**Finding the biaxial strain in its plane at which Hf4Te3Se2S3 (single layer) reaches a wanted mean nearest-neighbour distance**

Using UPET 0.3.1 with PET-MAD-S 1.6, we search for the biaxial strain in its plane at which the mean nearest-neighbour distance of Hf4Te3Se2S3 (single layer) equals 2.6488 Å, allowing 0.0010 Å. Runs can be performed at -2, -1, 0, +1 and +2 %, but not at any intermediate setting.

We start at +2 %, which gives 2.6548 Å.

The value we have is too high, and stretching a crystal usually moves its atoms apart. This places the next run at 0 %, which returns 2.6434 Å.

A straight line through the last two runs reaches the target at about +0.9 %. The nearest available setting, +1 %, gives 2.6490 Å.

The result falls within the tolerance, and no further runs are needed.